**Selecting from crystals that contain iron by volume per atom**

The question is which of 12 crystals that contain iron reaches a volume per atom of 11.9 Å³, with a tolerance of 0.2 Å³. Candidates are calculated individually with PBE in VASP 6.6.1.

The mean atomic mass is already known for every candidate and is listed below.

```
candidate            mean atomic mass (u)
Mn4Fe8SiGe3 (R-3m)                   57.0
Er3Fe2Ge3 (Cmcm)                    103.9
FeCoNi2 (P4mm)                       58.0
Ga2Fe3Co3Ni2 (P4mm)                  60.1
MnFe2CoPd2 (P2/m)                    73.1
Mn3Fe2Ni5 (P4/mmm)                   57.0
MnFeNi9Pt (P3m1)                     69.5
Zn2Fe2C (Cmcm)                       50.9
Cr3Fe3Pb2 (P-6m2)                    92.2
MnFe4Co2Pt (P4/mmm)                  73.9
TaIn6Fe6 (P6/mmm)                    92.7
TmFeGe3 (Pm-3m)                      88.5
```

Earlier results for crystals that contain iron show that those with a higher mean atomic mass mostly have a larger volume per atom. This guides the choice of the next candidate.

For the first candidate, TmFeGe3, the volume per atom comes out as 16.7 Å³.

The value exceeds the target, so the search moves to a lower mean atomic mass. Mn4Fe8SiGe3, at 57.0 u, gives 11.4 Å³.

Fitting a straight line to the last two points gives a target mean atomic mass near 60.0 u. Ga2Fe3Co3Ni2, with 60.1 u, is the nearest candidate left and gives 11.8 Å³.

The result matches the target of 11.9 Å³ within the tolerance, so this crystal is the one sought.